Target: a volume per atom of 11.89 Å³, within 0.70 Å³, among 11 crystals of space group Imm2. Candidates are run one by one with r2SCAN in the unnamed plane-wave code. The candidates and their known mean atomic masses:

```
candidate   mean atomic mass (u)
AlInSbAs3                     81
Al3SbAsP                      51
TiSiGeSnO8                    33
Mg2Zn2CdO5                    37
Si2GeSnC2                     45
ZnHg2Te3                     142
BeHg2S3                       84
Si7C3                         23
Ge3Sn2C                       78
ZrMo2CN2                      54
MgZn2O3                       34
```

Among crystals of space group Imm2, a higher mean atomic mass has mostly gone with a larger volume per atom in earlier results, and the choice follows this.

The search starts with ZnHg2Te3, which gives 32.98 Å³. Above the target. A lower mean atomic mass is tried with Al3SbAsP (51 u), which gives 24.07 Å³. Too high. Next comes TiSiGeSnO8, with a lower mean atomic mass of 33 u, giving 9.87 Å³. A linear estimate gives a mean atomic mass of about 36 u. The closest remaining candidate is Mg2Zn2CdO5, at 37 u, with 12.61 Å³. That is too high, so a crystal with a lower mean atomic mass is next: MgZn2O3, at 34 u. It gives 11.80 Å³. This is the crystal the search was for, and no further candidate is checked.